Searching films with (010) faces that contain sulfur for a wanted ionisation energy

There are 10 films with (010) faces that contain sulfur to choose from. We look for one with an ionisation energy of 6.5 eV, within 0.1 eV. The ionisation energy is calculated with PBEsol in VASP, one candidate at a time.

The table below lists the mean nearest-neighbour distance of each candidate from earlier calculations.

| candidate | crystal structure | film | mean nearest-neighbour distance (Å) |
|---|---|---|---|
| AlGaS3(010) | Cc | 12.8 Å | 2.23 |
| TlBS3(010) | P2_1/c | 11.8 Å | 2.15 |
| Sn2TeS(010) | Cm | 4.3 Å | 2.70 |
| MgZn2CdS4(010) | Cm | 3.9 Å | 2.29 |
| PbSnS2(010) | Amm2 | 4.1 Å | 2.61 |
| Mg3Se2S(010) | Cmc2_1 | 7.2 Å | 2.43 |
| Pb4Te2SeS(010) | C2/m | 11.0 Å | 2.94 |
| Cd2SeS(010) | Pmc2_1 | 14.6 Å | 2.54 |
| Zn3Hg2SeS4(010) | Imm2 | 5.9 Å | 2.36 |
| Si2CSO(010) | Cc | 6.2 Å | 1.78 |

Earlier data on films with (010) faces that contain sulfur help here. In these, the ionisation energy is mostly lower where the mean nearest-neighbour distance is larger. This tells us which candidate to try.

The first calculation is for Mg3Se2S(010). It gives 6.3 eV. The result is below the target. The next candidate should have a smaller mean nearest-neighbour distance. We take Zn3Hg2SeS4(010), whose mean nearest-neighbour distance is 2.36 Å. It gives 5.4 eV. Against the rule of thumb, Zn3Hg2SeS4(010) moved the result away from the target. So the mean nearest-neighbour distance does not explain everything. The search continues. We are below the target. Next is Si2CSO(010), with a smaller mean nearest-neighbour distance of 1.78 Å. Its result is 6.5 eV. The value agrees with 6.5 eV within the tolerance. So this crystal is the one we wanted.